The aim is to set the biaxial strain in the (10-10) plane so that CdSe (wurtzite) reaches a density of 5.898 g/cm³, to within 0.020 g/cm³. Calculations with Stillinger-Weber in LAMMPS are used for this. Only a fixed set of settings is allowed: -2, -1, 0, +1 and +2 %.

A first calculation at 0 % gives 5.740 g/cm³. So far the value is too low. Since stretching a crystal usually lowers its density, the search moves to -1 %. The result is 5.819 g/cm³. On a straight line through the last two results, the target lies at about -2.0 %. At -2 %, the nearest available setting, we get 5.899 g/cm³. This is within the tolerance, so the search ends.